Step by step: choosing the pressure for a wanted lattice parameter a in Ba2ZrSnO6 (Fm-3m)

Using PBEsol in VASP, we will search for the pressure at which the lattice parameter a of Ba2ZrSnO6 (Fm-3m) comes to 8.2291 Å, allowing a deviation of 0.0040 Å. For this question, the allowed settings are 0, 1.5, 3 and 4.5 GPa. A run at any other setting is not possible.

To begin, a run at 1.5 GPa yields 8.2755 Å. So far the value is too high. Since pressure usually shortens the lattice parameters, the next setting should lie on the side this points to, so we try 3 GPa. It gives 8.2511 Å.

From the last two runs, a linear estimate puts the target at roughly 4.4 GPa. We take 4.5 GPa, the nearest available setting, and obtain 8.2280 Å. Since this lies within the tolerance, no further runs are needed.